Calculations with PET-OMat-S in UPET were used to find the thickness of a film with (11-20) faces at which the mean nearest-neighbour distance of AlB2P3 (P3m1) is 1.9369 Å, within 0.0040 Å. There are no runs outside 3.4, 5.1, 6.8 and 8.5 Å, so intermediate settings cannot be checked.

I began at 8.5 Å and got 2.0147 Å. Too high at the extreme setting means the remaining settings are all on one side. The next run uses 6.8 Å and returns 2.0061 Å. The change was in the right direction but too small. A run at 5.1 Å gives 2.0052 Å. Not far enough yet, so further along at 3.4 Å. Result: 1.9375 Å. This meets the target within the tolerance. Total: four runs.